Which biaxial strain in the (0001) plane yields the wanted strain normal to the plane in BP (wurtzite)

At what biaxial strain in the (0001) plane does the strain normal to the plane of BP (wurtzite) reach 0.053 %, within 0.010 %? Calculations with LDA in CP2K answer this. Calculations can be done for -1, -0.5, +0.5 and +1 % and for no other setting.

We start at +0.5 % and get -0.051 %. Current value: too low. Because a crystal that is stretched in a plane usually gets thinner across it, we move to -1 %. Result: 0.110 %. Assuming a straight line through the last two runs, the target falls at about -0.47 %. The nearest setting, -0.5 %, gives 0.053 %. That is within the tolerance, so no further run is needed. Total: three runs.